# Biaxial strain in the plane normal to [001] and the volume per atom of Os (hcp): locating a target value

Find the biaxial strain in the plane normal to [001] for which the volume per atom of Os (hcp) equals 13.27 Å³, within 0.04 Å³. The calculations use PBEsol and run in the unnamed code. The runs can be done at -3, -2.5, -2, 0 and +1 %. No other settings are possible.

At 0 %, the first calculation gives 13.90 Å³. We have a value that is too high. It is known that stretching a crystal usually gives it more volume. This points to -2.5 % as the next setting. That run gives 13.39 Å³. A linear estimate from the last two runs gives about -3.09 %. The nearest available setting is -3 %. There we get 13.29 Å³. The result lies within the tolerance. We are done after three runs.